The task is to find which of 11 crystals of four elements has a mean nearest-neighbour distance of 2.9118 Å, to within 0.0300 Å. Calculations with r2SCAN in GPAW give the mean nearest-neighbour distance of one candidate at a time.

The following table gives the known mean atomic mass of all candidates.

| candidate | structure | mean atomic mass (u) |
|---|---|---|
| MgSnPbS3 | P3m1 | 74 |
| AuBiTeSe | R3m | 153 |
| AlGa2As2P | P3m1 | 58 |
| YVNi2Sn2 | R3m | 82 |
| BaCaPd4Sb4 | I4/mmm | 109 |
| TiNbSi2Ge2 | C2 | 57 |
| RbKNiF6 | F-43m | 33 |
| ZnCdHg2S4 | P-42m | 88 |
| Si2GeSnO8 | Imm2 | 31 |
| CoNiAsP | Pmm2 | 56 |
| SrSn2PbO6 | Fm-3m | 63 |

For crystals of four elements, earlier results link a higher mean atomic mass to a larger mean nearest-neighbour distance in most cases, and the search relies on this link.

A calculation for SrSn2PbO6, the first candidate, yields 2.1987 Å.

The result falls short of the target. We turn to a crystal with a higher mean atomic mass, AuBiTeSe with 153 u, and obtain 2.9195 Å.

With this result, the search has found the crystal it looks for.